The task in this exercise is to find the biaxial strain in the (110) plane that brings the in-plane stress of ReWO6 (P4/mmm) to 12.79 GPa, to within 1.00 GPa, using WC as implemented in SIESTA. Calculations are available only at the following settings: -3, -1.5, +1.5 and +3 %.

A first calculation at −3 % returns −15.56 GPa.

Recall that more stretching needs more tensile stress. The value so far being too low, the next run takes −1.5 %, and the result is −7.26 GPa.

A straight line through the last two runs reaches the target at about +2.1 %. The nearest available setting is +1.5 %, which gives 6.60 GPa.

Fitting a straight line to the last two results puts the target at roughly +2.8 %. Running at +3 %, the nearest setting, gives 12.27 GPa.

That value lies close enough to the target of 12.79 GPa, and the search stops after four runs.

Below, the runs just described are set out in the order they were performed.

```
strain (%)  in-plane stress (GPa)
−3                         −15.56
−1.5                        −7.26
1.5                          6.60
3                           12.27
```